Calculations with PBEsol in the unnamed code are used to find out at which pressure the lattice parameter a of Ni3Sn4 (C2/m) equals 12.0382 Å, to within 0.0300 Å. Runs are available only at the following settings: 0, 5, 10, 15 and 20 GPa.

The first run, at 0 GPa, gives 12.1131 Å. The next setting follows from the fact that pressure usually shortens the lattice parameters. Since the value so far is too high, the run is made at 10 GPa, and the result is 11.8138 Å. The target falls between the results for 0 GPa and 10 GPa, so a setting between them is chosen next: 5 GPa, which gives 11.9498 Å. The search ends without a setting inside the tolerance. Between 0 GPa and 5 GPa, two adjacent settings, the result passes through 12.0382 Å, yet neither run is close enough. The nearer one is 0 GPa, giving 12.1131 Å, and a linear estimate puts the target at roughly 2.3 GPa.

All of the runs from the steps above are collected here in the order they were carried out.

| pressure (GPa) | a (Å) |
|---|---|
| 0 | 12.1131 |
| 10 | 11.8138 |
| 5 | 11.9498 |